# Lattice parameter c of Rb2KNb3O9 (P3m1) as a function of share of Nb replaced by Ta

The question here is at which share of Nb replaced by Ta the lattice parameter c of Rb2KNb3O9 (P3m1) reaches 7.01 Å, within 0.01 Å. We answer it with calculations using r2SCAN in the unnamed code. Results can be looked up for the settings 0, 33.3, 66.7 and 100 %, but not for any intermediate setting.

Starting at 100 %, we obtain 6.98 Å. With the first run at the edge of the range and its value too low, there is just one direction left. We continue with 33.3 % and obtain 7.04 Å.

A straight line through the two latest points meets the target at roughly 67 %, so the next run is at the nearest available setting, 66.7 %. It yields 7.01 Å. That is close enough to the target of 7.01 Å, and the search ends after three runs.

The runs described so far are summarised below, in the order in which they were made.

| share replaced (%) | c (Å) |
|---|---|
| 100 | 6.98 |
| 33.3 | 7.04 |
| 66.7 | 7.01 |